For CrAgS2 (R3m), the in-plane stress depends on the biaxial strain in the (0001) plane. This search finds the biaxial strain in the (0001) plane that gives an in-plane stress of 1.190 GPa, within 0.200 GPa. The calculations are done with PBEsol in the unnamed plane-wave code. Calculations are restricted to the settings -2, -1, +1 and +2 %.

The search starts at +2 %. The result is 2.338 GPa.

The current value is too high. It is known that more stretching needs more tensile stress. The search therefore moves to +1 %, which gives 1.196 GPa. This meets the tolerance. The workflow ends the search.